Which of the crystals that contain zirconium reaches the wanted volume per atom

Out of 10 crystals that contain zirconium, one with a volume per atom of 18.4 Å³ is sought, within 0.4 Å³. Each candidate is calculated in turn with PBE in VASP 6.6.1.

For each candidate, the mean atomic mass is already available:

```
candidate            mean atomic mass (u)
Zr2Hf2In5Ni2 (P2/m)                   112
Zr5SiN8 (R-3m)                         43
ZrCrAgSe4 (P2/m)                       81
ZrTi2Co3P3 (Ima2)                      51
ZrNbN2 (P-3m1)                         53
Zr4HfO10 (I4/m)                        47
CaZrSeO2 (Amm2)                        48
ZrHfTi2Si4 (Pm)                        60
Zr4CoP (P4/mcc)                        76
Zr18FeCo4Si4 (Pm)                      76
```

Earlier results for crystals that contain zirconium show that those with a higher mean atomic mass mostly have a larger volume per atom. This guides the choice of the next candidate.

For a start, ZrTi2Co3P3 is taken. Its volume per atom is 12.9 Å³. The value lies below the target, so the next candidate needs a higher mean atomic mass. ZrCrAgSe4, with 81 u, gives 23.6 Å³. A straight line through the last two results puts the target at a mean atomic mass of about 66 u. Of the remaining candidates, ZrHfTi2Si4 comes nearest, with 60 u, and gives 16.3 Å³. That is too low, so the next candidate has a higher mean atomic mass: Zr4CoP, with 76 u. It gives 18.6 Å³. This crystal meets the target, which ends the search after four runs.